This section searches 15 crystals that contain zirconium for a transverse speed of sound of 3.975 km/s within 0.090 km/s, calculating one candidate at a time with PET-OMat-S in UPET 0.3.1. Values of the volume per atom are available for every candidate from prior calculations. They are given in the table.

```
candidate           volume per atom (Å³)
ZrNb3N4 (Pmm2)                      11.2
ZrGeO4 (Cmmm)                       11.5
ZrHfTiMoO8 (P2)                     13.5
Zr6TeSe5 (P-62m)                    20.7
ZrCrCN (P4/mmm)                     11.2
ZrTi2WN4 (P-3m1)                    10.6
ZrHf3N4 (I4/mmm)                    11.8
ZrAl2Sn (Pmm2)                      20.4
ZrTiW2Si4 (Pmm2)                    15.8
ZrHfTi2Si4Ge4 (P2)                  16.3
ZrRu3 (Cu3Au type)                  15.5
Zr4HfN5 (R-3m)                      12.0
Zr2Ti3N5 (Immm)                     10.7
Zr2NiAg (P4/mmm)                    18.2
Zr5HfN8 (R-3m)                      13.6
```

Within crystals that contain zirconium, those with a larger volume per atom have in earlier results mostly shown a lower transverse speed of sound. The next candidate is chosen with this in mind.

Starting with ZrHfTi2Si4Ge4, one obtains 3.549 km/s.

The value lies below the target. Choosing a smaller volume per atom, the next candidate is ZrRu3 at 15.5 Å³, giving 2.752 km/s.

The rule of thumb fails for ZrRu3, whose result moved away from the target. Factors other than the volume per atom evidently contribute, and further candidates are examined. Being below the target, the result points to a crystal with a smaller volume per atom. For Zr2Ti3N5, with 10.7 Å³, the calculation gives 4.773 km/s.

A linear estimate from the last two results puts the target near a volume per atom of 12.6 Å³. The closest remaining candidate is Zr4HfN5, with 12.0 Å³, which yields 3.925 km/s.

With this result the search among the crystals is complete, after four runs.